Searching among crystals that contain titanium for a chosen shear modulus

Among 8 crystals that contain titanium, the aim is to find one with a shear modulus of 31 GPa, within 4 GPa. The shear modulus is calculated with PET-MAD-S 1.6 in UPET, one candidate at a time. Earlier calculations give the formation energy of each candidate. The values are listed below.

\begin{tabular}{lr}
\hline
candidate & formation energy (eV/atom) \\
\hline
TiTa2Nb3N6 (Cm) & -1.2877 \\
HfTiN2 (P-6m2) & -1.8887 \\
Ti3VC4 (I4/mmm) & -0.9319 \\
TiAg3 (Imm2) & 0.1459 \\
TiMoSi2 (Pmc2\_1) & -0.5483 \\
Ti3CN2 (Cmmm) & -1.7055 \\
TiNbGa6 (C2/m) & -0.3738 \\
HfTi2VN4 (Pmm2) & -1.7261 \\
\hline
\end{tabular}

In crystals that contain titanium, the shear modulus and the formation energy have mostly varied in opposite directions in earlier results. The search relies on this tendency when choosing candidates. First, Ti3CN2 is examined. Its shear modulus is 168 GPa. Since the result is too high, a candidate with a higher formation energy is chosen. TiNbGa6 has a formation energy of -0.3738 eV/atom and gives 73 GPa. This result is too high. A crystal with a higher formation energy is taken next. This is TiAg3, with a formation energy of 0.1459 eV/atom, and it gives 31 GPa. This crystal is therefore the one sought, and the search ends.